Adjusting pressure to reach a given mean nearest-neighbour distance in Co3MoSi3Ge (R3)

The pressure that brings the mean nearest-neighbour distance of Co3MoSi3Ge (R3) to 2.2930 Å ± 0.0006 Å is sought, using LDA in CP2K. Calculations can be set up at 0, 2, 4 and 6 GPa and at no other settings.

Starting at 0 GPa gives 2.3041 Å. Pressure usually brings the atoms closer together. As the value is too high, 2 GPa is the next setting to try. It gives 2.3002 Å. The last two runs, joined by a straight line, meet the target at roughly 5.7 GPa. The next run is at 6 GPa: 2.2926 Å. This is close enough to 2.2930 Å. The search is complete.